### Finding a crystal with a wanted mean nearest-neighbour distance among crystals of space group R-3m

Target: a mean nearest-neighbour distance of 1.98 Å, within 0.04 Å, among 15 crystals of space group R-3m. Candidates are computed one by one using vdW-DF-cx in SIESTA. Each candidate with its known mean atomic mass:

| candidate | mean atomic mass (u) |
|---|---|
| Sr2HN | 47.6 |
| LaCuO2 | 58.6 |
| Li2NbCo3O8 | 29.4 |
| Y3GaN4 | 49.1 |
| Zr2HfTi2N5 | 52.7 |
| CoRh | 80.9 |
| Lu4Ag2AuRu | 151.7 |
| Cd2I3Cl | 106.8 |
| SnSe2 | 92.2 |
| MnS | 43.5 |
| HgZnTe2 | 130.3 |
| CrBC | 24.9 |
| NaBiS2 | 74.0 |
| Hf3TaN4 | 96.6 |
| ZrNCl | 46.9 |

For crystals of space group R-3m, earlier results mostly pair a higher mean atomic mass with a larger mean nearest-neighbour distance, and this guides the search.

1. First up is Lu4Ag2AuRu: 2.91 Å.
2. Too high. Next is LaCuO2, with the lower mean atomic mass of 58.6 u, giving 1.97 Å.

That is within tolerance. This crystal is the one looked for, and the search ends.